At which strain along [100] under uniaxial stress does the uniaxial stress of Si3Ge5 (Pmm2) reach -1.191 GPa, within 0.200 GPa? Calculations with r2SCAN in VASP 6.6.1 are used to find out. Results can be obtained at -1.5, -0.75, +0.75 and +1.5 %, but not at intermediate settings.

Starting at +0.75 %, the calculation returns 1.133 GPa. The value so far is too high. Since more stretching needs more tensile stress, the next setting is -1.5 %. It gives -2.389 GPa. The last two runs, joined by a straight line, meet the target near -0.73 %. Of the available settings, -0.75 % is closest. It gives -1.183 GPa. The search ends here, after three runs. The result is within the tolerance.